**Finding the biaxial strain in the (001) plane that gives Si3Ge2SnN8 (C2) a chosen volume per atom**

We want the biaxial strain in the (001) plane at which Si3Ge2SnN8 (C2) has a volume per atom of 11.162 Å³, within 0.030 Å³. To find it, runs are made with PBEsol in VASP. Only the settings -2, -1, 0, +1 and +2 % are available for calculation.

We begin at 0 %, which gives 11.004 Å³. As things stand the result is too low. We know that stretching a crystal usually gives it more volume, and this points towards +2 %. That setting gives 11.301 Å³.

The last two points, joined by a straight line, reach the target at about +1.1 %. The closest available setting, +1 %, gives 11.153 Å³. This is within the tolerance of the target, and the search is complete.